I went looking among 12 crystals that contain selenium for one with an effective hole mass of 0.22 mₑ (tolerance 0.03 mₑ), running FLEUR with LDA (VWN) on one candidate after another. I should mention that the geometries were relaxed beforehand with PBEsol.

For each candidate, the minimum direct gap is known from calculations done before:

| candidate | minimum direct gap (eV) |
|---|---|
| KNaSe (P4/nmm) | 2.02 |
| ZnSe (zinc blende) | 1.11 |
| MgZnSe2 (R3m) | 1.44 |
| CdPbSeS (R3m) | 0.79 |
| Li6SeS2 (I4/mmm) | 3.26 |
| Zn2TeSe (P3m1) | 0.35 |
| CsLiSe (P4/nmm) | 2.32 |
| NaLiSe (P4/nmm) | 2.35 |
| ZnPbSe2 (P3m1) | 1.25 |
| MgBeSe2 (R-3m) | 1.39 |
| LaCuSeO (P4/nmm) | 1.42 |
| ZnCdSeS (Pmm2) | 0.77 |

From what we already know about crystals that contain selenium, a larger effective hole mass usually comes with a larger minimum direct gap. That guided the next pick. The first candidate was MgBeSe2. Its effective hole mass is 0.42 mₑ. That was too high. I tried ZnSe next, with a minimum direct gap of 1.11 eV, which is smaller, and found 0.20 mₑ. So this one fits, and I did not need to look further.